We look for the biaxial strain in the (001) plane that brings the strain normal to the plane of ZnGa2Se4 (I-4) to -2.05 %, allowing a deviation of 0.20 %. The runs are r2SCAN calculations carried out in GPAW 26.7.0. Calculations are available only at -2, -1, +1 and +2 %, so the answer has to be chosen from among these settings.

Starting at -2 %, the result is 1.92 %. The result up to now is too high. It is known that a crystal that is stretched in a plane usually gets thinner across it, so the setting should be changed in that sense, and we therefore try +1 %, obtaining -0.98 %. The linear estimate from the last two runs is about +2.1 %, so the next run is at the nearest available setting, +2 %. It gives -1.99 %. This is within the tolerance, so the search ends here after three runs.